Which of 10 crystals that contain selenium has a minimum direct gap of 1.001 eV, within 0.040 eV? Calculations with PBE+D2 in ABINIT, one candidate at a time, can find out. Before these calculations, the crystal structures had been relaxed with PBE+D3(BJ).

Known values of mean atomic mass for all candidates are collected below.

| candidate | structure | mean atomic mass (u) |
|---|---|---|
| Ga2TeSe | R3m | 86.50 |
| In3Se2S | Cm | 89.08 |
| Na4SrSe2F2 | P4/mmm | 41.72 |
| Mo3Se2S4 | P1 | 63.78 |
| Mo2Te3Se | P3m1 | 108.95 |
| ScAsTe2Se | R3m | 90.81 |
| Ga3Se2S | Cm | 66.53 |
| Al3Ga5Se8 | P3m1 | 66.33 |
| Mo2SeS3 | P3m1 | 61.18 |
| Ga4TeSe2S | P3m1 | 74.56 |

A useful pattern holds for crystals that contain selenium in earlier results: a higher mean atomic mass mostly comes with a smaller minimum direct gap.

1. First up is Na4SrSe2F2, with a result of 1.547 eV.
2. Too high, then. Next is Al3Ga5Se8, whose mean atomic mass of 66.33 u is higher, and it yields 1.224 eV.
3. A linear estimate aims at a mean atomic mass of about 83.32 u, and Ga2TeSe, at 86.50 u, is the nearest candidate remaining. It gives 0.278 eV.
4. Going by a straight line through the last two results, the target should sit at a mean atomic mass of about 71.08 u. Next comes Ga4TeSe2S (74.56 u), giving 0.589 eV.
5. Below the target, then. Next in line is Ga3Se2S, chosen for its lower mean atomic mass of 66.53 u, and it gives 1.038 eV.

This is the crystal the search was looking for, found after five runs.